Search over 10 films with (10-10) faces that contain sulfur for a band gap of 1.55 eV, to within 0.07 eV. Calculations: PBEsol in GPAW 26.7.0, one crystal at a time.

Earlier calculations already give the mean nearest-neighbour distance of every candidate. Listed below.

```
candidate,crystal structure,film,mean nearest-neighbour distance (Å)
Au3TeS2(10-10),–,"10 Å, Te at the surface",2.4190
Zn3TeS2(10-10),–,"10 Å, Te at the surface",2.3381
Sn2PbSe2S(10-10),P-3m1,14.5 Å,2.7827
BaTaS3(10-10),P6_3/mmc,17.6 Å,2.6303
Pt2Te3S(10-10),–,"14 Å, S at the surface",2.5826
Zn3Se2S(10-10),–,"10 Å, S at the surface",2.3341
LiTiS2(10-10),P-3m1,11.7 Å,2.3980
Al6SeC3S2(10-10),P31m,10.4 Å,2.0158
Zn2TeS(10-10),–,"7 Å, S at the surface",2.3586
Ni3Te2S(10-10),–,"10 Å, S at the surface",2.5078
```

In earlier results for films with (10-10) faces that contain sulfur, a smaller band gap was mostly found together with a larger mean nearest-neighbour distance. This steers the choice. The first crystal calculated is BaTaS3(10-10), giving 0.00 eV. That is below the target. Moved to a smaller mean nearest-neighbour distance with Zn3TeS2(10-10), at 2.3381 Å. Result: 0.83 eV. A straight line through the last two results puts the target at a mean nearest-neighbour distance of about 2.0846 Å. Nearest of those left is Al6SeC3S2(10-10), at 2.0158 Å, and it gives 1.53 eV. Target reached: Al6SeC3S2(10-10) gives 1.53 eV. Done in three runs.